Matching a wanted band gap within a set of crystals that contain platinum

The target is a band gap of 0.6 eV, within 0.1 eV. There are 10 crystals that contain platinum to choose from. Each is calculated in turn with HSEsol in VASP. Relaxation of the structures was done earlier, with r2SCAN.

For each candidate, the known mean atomic mass is shown in the table.

| candidate | structure | mean atomic mass (u) |
|---|---|---|
| Cs2PtCl5F | I4mm | 73.0 |
| HgPt2Te3 | P-3m1 | 162.3 |
| Cs2PtCl6 | Fm-3m | 74.8 |
| Pt2BrN | P-4m2 | 121.0 |
| Pt2IN | P-4m2 | 132.8 |
| PtP2 | Pa-3 | 85.7 |
| TiPt2SnS8 | C2/m | 67.8 |
| Hf2InPt2Sb | I-42d | 164.0 |
| PtAs2 | Pa-3 | 115.0 |
| PtTe | NiAs type | 161.3 |

For crystals that contain platinum, earlier results link the mean atomic mass and the band gap. A higher mean atomic mass mostly means a smaller band gap. The choice of candidates follows this rule. For Pt2BrN, the first candidate, the calculated band gap is 0.0 eV. Too low. A crystal with a lower mean atomic mass is next. PtAs2 has 115.0 u and gives 0.6 eV. The result is close enough to the target of 0.6 eV. This crystal is the answer, found after two runs.